**Screening crystals that contain tantalum for a target maximum zone-centre phonon frequency without LO shift**

This search looks for a crystal with a maximum zone-centre phonon frequency without LO shift of 176.26 cm⁻¹, within 20.00 cm⁻¹, among 14 crystals that contain tantalum. Each candidate in turn gets a PET-OMat-S calculation in UPET.

The following table gives the mean atomic mass of the candidates, known before the search.

```
candidate    structure  mean atomic mass (u)
HfTaSi3Ge           Cm                  86.1
Ta2VP3             P-6                  84.3
TiTa3O8           P2/m                  59.9
TaNb3Sb2As2       Pmm2                 106.6
TiTa2VSi4         P2/m                  71.6
TaMnC            I-4m2                  82.6
TaNbN             P3m1                  96.0
TaNb3As2N2        Pmm2                  79.7
Ta3Nb5P8          P3m1                  78.4
TaPt            P4/nmm                 188.0
Ta2RuW          P4/mmm                 161.7
TaNb2P3           C2/m                  76.6
TaReMoP3          Amm2                  92.7
TaRu3N4          P-3m1                  67.5
```

Earlier results for crystals that contain tantalum show that those with a higher mean atomic mass mostly have a lower maximum zone-centre phonon frequency without LO shift. This guides the choice of the next candidate.

We start with Ta2VP3, which gives 408.74 cm⁻¹. Since the value is too high, the next choice is TaNb3Sb2As2, with a higher mean atomic mass of 106.6 u. The calculation returns 246.10 cm⁻¹. This is too high, so the next candidate has a higher mean atomic mass: Ta2RuW, at 161.7 u. It gives 205.48 cm⁻¹. To bring the result down toward the target, we choose a higher mean atomic mass: TaPt with 188.0 u, giving 185.96 cm⁻¹. This crystal is the one the search looks for, so the search ends here.